**Selection among films that contain aluminium by electron affinity**

The question is which of 14 films that contain aluminium has an electron affinity of 3.50 eV, within 0.07 eV. The electron affinity is calculated for one candidate at a time with HSE06@PBE in GPAW. These calculations start from structures relaxed with PBEsol. The following table shows the band gap for each candidate. The values come from earlier calculations.

```
candidate         crystal structure                    film  band gap (eV)
Al3Ga2P4N(010)                   Cm                   5.6 Å           1.48
AlInAs2(11-20)                  R3m                  10.4 Å           1.41
Al5As3P2(100)                  Imm2                   5.9 Å           0.90
AlBPN(11-20)                    R3m                   6.3 Å           2.26
AlGaIn3P5(010)                   Cm                   6.0 Å           1.17
AlGaO3(100)                    C2/m                  11.7 Å           4.98
Al2GaAsP2(11-20)               P3m1                   7.8 Å           1.88
Al3SbAs2(100)                  Imm2                   6.2 Å           0.71
LiAlS2(11-20)                  P3m1                  11.3 Å           3.50
Al2GaP3(100)                  I-4m2                   7.7 Å           2.08
AlGaAsP(11-20)                    –  8 Å, As at the surface           1.73
LiAlO2(11-20)                  R-3m                   8.4 Å           5.18
Ga3AlN4(010)                     Cm                   6.3 Å           3.31
Al2GaIn2P5(010)                  Cm                   6.0 Å           1.25
```

Earlier results for films that contain aluminium show a trend. Those with a larger band gap mostly have a smaller electron affinity. This guides the choice of candidate.

1. The calculation for Al5As3P2(100) comes first. Its electron affinity is 4.95 eV.
2. The target is lower. Hence LiAlS2(11-20) is tried, whose band gap is larger at 3.50 eV. Its value is 3.27 eV.
3. The linear estimate from the last two results is a band gap of roughly 3.14 eV. Ga3AlN4(010), with 3.31 eV, is the closest of those left, and its result is 3.46 eV.

This crystal is the one that was looked for.